This section searches 13 crystals of space group P1 for one with a band gap of 3.31 eV. A deviation of 0.05 eV is allowed. Each candidate is calculated separately with rev-vdW-DF2 in VASP.

For each candidate, the mean nearest-neighbour distance is already known from earlier work. The table shows these values.

\begin{tabular}{lr}
\hline
candidate & mean nearest-neighbour distance (Å) \\
\hline
HfW2MoSe8 & 2.56 \\
In4SeS3 & 2.59 \\
Bi3Sb3Te3Se4S2 & 2.83 \\
Ge5Sn3Se8 & 2.62 \\
Pd2Pt2TeSe6S & 2.42 \\
Ge3SnSe4S4 & 2.32 \\
P8Se11S & 2.30 \\
Ge4Sn4Se7S & 2.62 \\
P8TeSe11 & 2.34 \\
SiSbTe2S & 2.45 \\
Ge4Sn4SeS7 & 2.52 \\
TeH2O3 & 1.26 \\
In4Se3S & 2.65 \\
\hline
\end{tabular}

Among crystals of space group P1, a larger mean nearest-neighbour distance mostly goes with a smaller band gap. This is known from earlier results. It helps us choose the next candidate.

The search begins with Ge3SnSe4S4. Its band gap is 1.17 eV.

The last result is below the target. So I looked for a smaller mean nearest-neighbour distance. TeH2O3 has a mean nearest-neighbour distance of 1.26 Å and gives 3.28 eV.

The result lies within the tolerance. This crystal is the answer, found after two runs.